Target minimum direct gap for Ge2N2O (Cc): a search over the strain along [010] under uniaxial stress

I looked for the strain along [010] under uniaxial stress at which the minimum direct gap of Ge2N2O (Cc) reaches 3.213 eV, within 0.004 eV, by calculating it with r2SCAN in VASP 6.6.1. The structures used here are those obtained from an earlier relaxation with PBEsol. Only -0.5, 0, +0.5 and +1 % can be used as settings.

Starting at +1 %, I obtain 3.158 eV.

The value from the first run, taken at an end of the range, was too low. The settings left to try all lie on the same side of it. Of these, 0 % is next, with a result of 3.214 eV. The value is within the tolerance, so the search was complete after two runs.